We want to find the share of Al replaced by Ga at which AlN (wurtzite) has a volume per atom of 10.712 Å³, within 0.040 Å³. To find it, we use calculations with PBEsol, carried out in VASP. Calculations are available only at the following settings: 0, 25, 50, 75 and 100 %.

The first run, at 100 %, gives 11.359 Å³.

Since the first run already sat at one end of the range of settings and its value was too high, the remaining candidates all lie on one side of it. Of these, 75 % comes next, and it gives 11.138 Å³.

From a straight line through the two most recent results, the target lies at about 27 %. So the next run is at 25 %, the nearest available setting. It gives 10.690 Å³.

This is within the tolerance of the target, so the search ends here.